## Worked example: finding the strain along [11-20] under uniaxial stress at which HfTi2Nb2N5 (R3m) reaches a chosen volume per atom

Let us find the strain along [11-20] under uniaxial stress at which HfTi2Nb2N5 (R3m) reaches a volume per atom of 10.337 Å³, to within 0.007 Å³. We try settings one at a time, calculating each with VASP at the r2SCAN level. The available settings are limited to -3, -2, -1 and 0 %.

We start at 0 %. The result is 10.427 Å³. With the result too high, we use a piece of physics: stretching a crystal usually gives it more volume. That puts the next setting at −2 %, and the calculation gives 10.335 Å³. That is within the tolerance of the target, so no further runs are needed. If we interpolate between the runs, the value 10.337 Å³ itself lies at about −1.96 %.